To answer at which strain along [0001] under uniaxial stress the band gap of Mg2ZnO3 (P-3m1) reaches 2.72 eV within 0.01 eV, runs with LDA in GPAW 26.7.0 are carried out. All calculations start from structures relaxed earlier with PBE. Only the settings 0, +1, +2 and +3 % were available for the runs.

First, +3 % is tried, giving 2.64 eV. Because the opening run already used the outermost setting and came out too low, the search could move in one direction only. The next run used +1 %, with the result 2.79 eV. A straight line through the last two runs reaches the target at about +1.9 %. The nearest available setting is +2 %, and it gives 2.72 eV. With this value inside the tolerance, the search is complete after three runs.